This section traces a search for the thickness of a film with (100) faces at which the electron affinity of GaInAs2 (Pmn2_1) equals 3.77 eV, within 0.03 eV, based on r2SCAN calculations performed in VASP 6.6.1. No settings other than 4.1, 8.3, 12.4 and 16.5 Å were considered in the runs.

The search opens with a run at 12.4 Å, which gives 3.97 eV. As the result is too high and the direction of change is not yet known, a second calculation at 4.1 Å follows, giving 3.57 eV. Since the results at 4.1 Å and 12.4 Å bracket the target, we try 8.3 Å, which lies between them, and obtain 3.77 eV. That result is close enough to the target, so no further runs are needed. In total the search took three runs.